### Screening crystals of three elements for a set maximum zone-centre phonon frequency without LO shift

Candidate by candidate, HSE06+D3(BJ) calculations in the unnamed plane-wave code test 13 crystals of three elements for a maximum zone-centre phonon frequency without LO shift within 100.0 cm⁻¹ of 458.1 cm⁻¹. From earlier calculations, the mean nearest-neighbour distance of each candidate is known. The values are as follows.

| candidate | structure | mean nearest-neighbour distance (Å) |
|---|---|---|
| Ga4Te3Se | Pm | 2.506 |
| SiGeS4 | I4_1/a | 2.147 |
| H10C15O2 | P-1 | 1.145 |
| TeH3C4 | P2_1/c | 1.239 |
| CdHg3O4 | Pm | 2.031 |
| C4S3F4 | P-1 | 1.474 |
| SiGeO4 | I4_1/a | 1.656 |
| H3C4S | P2_1/c | 1.195 |
| H9C14I | Pnma | 1.173 |
| ZrTiS6 | Pm | 2.275 |
| C4S3Br4 | P-1 | 1.708 |
| CdH6C2 | P2_1/c | 1.206 |
| H5C9Cl | P-1 | 1.206 |

Among crystals of three elements, a larger mean nearest-neighbour distance mostly goes with a lower maximum zone-centre phonon frequency without LO shift, according to earlier results. The search uses this to pick its next candidate.

The first candidate is C4S3F4, and its maximum zone-centre phonon frequency without LO shift comes out at 1580.7 cm⁻¹. Since the value lies above the target, we choose CdHg3O4 for its larger mean nearest-neighbour distance, 2.031 Å. Its result is 618.7 cm⁻¹. On a straight line, the target sits at a mean nearest-neighbour distance around 2.124 Å. We pick SiGeS4, whose mean nearest-neighbour distance of 2.147 Å comes closest, and obtain 614.3 cm⁻¹. Too high. We turn to ZrTiS6, whose mean nearest-neighbour distance is larger at 2.275 Å, and obtain 591.8 cm⁻¹. That is too high, so we pick a crystal with a larger mean nearest-neighbour distance: Ga4Te3Se, with 2.506 Å. It gives 301.3 cm⁻¹. For a crystal that meets the target of 458.1 cm⁻¹, the results and the search rule call for a mean nearest-neighbour distance from 2.275 Å to 2.506 Å. That is where the search stops, because no untried candidate falls in the range. The closest value so far, 591.8 cm⁻¹, belongs to ZrTiS6.